# Finding the share of Sb replaced by As at which SrZn2Sb2 (P-3m1) reaches a target lattice parameter c

At which share of Sb replaced by As does the lattice parameter c of SrZn2Sb2 (P-3m1) come to 7.273 Å, within 0.020 Å? This is determined with PBEsol in VASP. The accessible settings are limited to 0, 16.7, 66.7, 83.3 and 100 %.

A first run at 66.7 % gives 7.342 Å. The value is too high. Since a single run gives no direction, a second run follows at 83.3 %, giving 7.270 Å. The result matches the target of 7.273 Å within tolerance, and no further runs are needed. An interpolation between the runs puts exactly 7.273 Å at about 82.6 %.